## Setting the volume per atom of WMo4As4P (Cm) by biaxial strain in the (001) plane

Which biaxial strain in the (001) plane gives WMo4As4P (Cm) a volume per atom of 15.68 Å³? A deviation of up to 0.02 Å³ is accepted. The volume per atom is calculated with PBEsol in VASP. Only 0, +0.8, +1.6 and +2.4 % are open to calculation.

The first run, at 0 %, gives 15.53 Å³.
The value so far is too low. Since stretching a crystal usually gives it more volume, the next setting is +1.6 %. It gives 15.85 Å³.
A linear estimate from the last two points gives about +0.75 %. We run the closest available setting, +0.8 %, and get 15.69 Å³.
The target is 15.68 Å³, and this result lies within the tolerance. We stop here.